To find the pressure at which the minimum direct gap of LiF (rock salt) comes to 12.44 eV within 0.10 eV, we ran r2SCAN calculations in Quantum ESPRESSO. Only the settings 0, 5, 10 and 20 GPa were available for the runs.

A first run was made at 0 GPa and gave 10.46 eV. After the first run at the end of the range gave too low a value, the only settings left were on one side of it. We ran 5 GPa next. The result was 11.01 eV. The last two runs, joined by a straight line, pointed to about 18.0 GPa. The next run was at 20 GPa, the nearest available setting, and gave 12.38 eV. This was close enough to 12.44 eV, which ended the search after three runs.

The following table lists the runs in the order in which they were done.

| pressure (GPa) | minimum direct gap (eV) |
|---|---|
| 0 | 10.46 |
| 5 | 11.01 |
| 20 | 12.38 |